We search 14 crystals that contain silicon for one with a minimum direct gap of 4.27 eV. A deviation of up to 0.20 eV is accepted. Each candidate is calculated in turn with LDA in FLEUR. The crystal structures had been relaxed beforehand with a different method, PBE. We know the mean atomic mass of each candidate in advance. The table shows these values.

```
candidate	mean atomic mass (u)
Hf5SiN8 (R-3m)	74
TiSiC2 (P3m1)	25
MgSiN2 (P3m1)	20
SiGe2 (P3m1)	58
K2SiF6 (Fm-3m)	24
RuSi (zinc blende)	65
SiGe (R-3m)	50
TiSiO4 (Cmmm)	23
Si3N4 (P6_3/m)	20
TiSi3O8 (C2/m)	22
SiC (P3m1)	20
SiGe (zinc blende)	50
Si2Sn (Imm2)	58
ZrSiO4 (I4_1/a)	31
```

Within crystals that contain silicon, crystals with a higher mean atomic mass mostly show a smaller minimum direct gap. This comes from earlier results. It guides which candidate we try.

The first crystal tried is TiSi3O8. The result is 1.62 eV. The value lies below the target. So the next candidate should have a lower mean atomic mass. We take Si3N4, whose mean atomic mass is 20 u. The result is 4.28 eV. The result lies within the tolerance. So this is the crystal sought.